## Finding the biaxial strain in the (0001) plane that gives MoSe2 (P6_3/mmc) the wanted mean nearest-neighbour distance

This page tracks a search: what biaxial strain in the (0001) plane brings the mean nearest-neighbour distance of MoSe2 (P6_3/mmc) to 2.5108 Å, to within 0.0020 Å? The calculations use LDA in GPAW 26.7.0. We pick the answer from -3, -1.5, 0, +1.5 and +3 %, because those are the only settings we can run.

The first run, at 0 %, gives 2.5010 Å. With the value too low, we turn to +3 %, because stretching a crystal usually moves its atoms apart. This run gives 2.5213 Å. A straight line through the last two points meets the target at roughly +1.4 %. At +1.5 %, the nearest setting, we get 2.5107 Å. With this result inside the tolerance, the search is complete.

The table below lists every run described above, in the order we made them.

```
strain (%)  mean nearest-neighbour distance (Å)
0                                        2.5010
3                                        2.5213
1.5                                      2.5107
```